We look for the strain along [001] under uniaxial stress that brings the band gap of Rb2Mg2BiSb (P4mm) to 1.26 eV. A deviation of 0.01 eV is allowed. The method is HSE06@PBE, in GPAW 26.7.0. All structures had been relaxed with PBE first. That is a different method from the one used here. Runs are possible only at -2, -1, 0, +1 and +2 %.

The first run is at 0 %. It gives 1.22 eV.

Too low, and one run gives no direction. A second run follows at +1 %. It gives 1.17 eV.

The last two runs give a straight line. It reaches the target at about -0.8 %. We run at -1 %, the nearest setting, and get 1.26 eV.

This is within the tolerance of the target value. We stop here after three runs.